The biaxial strain in the (100) plane at which the density of Si2GeO6 (C222) reaches 2.83 g/cm³, within 0.01 g/cm³, is determined from calculations with r2SCAN in the unnamed plane-wave code. Runs are possible at 0, +1.2, +2.4 and +3.6 % only, and no other settings were considered.

At 0 %, a value of 2.86 g/cm³ is obtained. It is known that stretching a crystal usually lowers its density. With the value so far too high, +1.2 % was therefore calculated next, giving 2.83 g/cm³. This result meets the target within the tolerance. The search was accordingly concluded, two runs having been made in all.